Here we search among 11 crystals that contain selenium for a volume per atom of 27.9 Å³. A result within 0.3 Å³ counts as a match. We calculate the candidates one after another with r2SCAN+D3(BJ)-ATM in the unnamed code. To guide the search, we can use the mean atomic mass, which is known for all candidates. Here it is:

```
candidate	structure	mean atomic mass (u)
AlGaTeSe2	R3m	76.4
Ga4Cu2P2Se3S	C2	61.4
TiSnSe2S2	Pm	64.8
In8Ge2Sb4SeS	Amm2	103.9
Ga2CuPSe2	I-4m2	65.3
MgSe	zinc blende	51.6
Ga2TeSe	R3m	86.5
MoSeS	Pnma	69.0
Ga3InTe2Se2	P3m1	92.1
GaSe	R3m	74.3
AlGaSe5	I-4	70.2
```

Let us use what is already known about crystals that contain selenium. For these crystals, earlier results show that a higher mean atomic mass mostly comes with a larger volume per atom, and this helps us decide which candidate to try.

We start with MgSe, whose volume per atom comes out as 26.0 Å³. Too low. So the next pick has a higher mean atomic mass. Ga4Cu2P2Se3S, with 61.4 u, gives 20.5 Å³. The result for Ga4Cu2P2Se3S does not follow the rule of thumb and moves away from the target. So we should not rely on the mean atomic mass alone. The search continues. Since the value is too low, a crystal with a higher mean atomic mass is chosen next. This is Ga3InTe2Se2, with 92.1 u, and it gives 28.8 Å³. A linear estimate from the last two results suggests a mean atomic mass of about 88.8 u. Among the crystals still left, Ga2TeSe is nearest, at 86.5 u. Its result is 27.7 Å³. That is within the tolerance, which means we have found the crystal we wanted.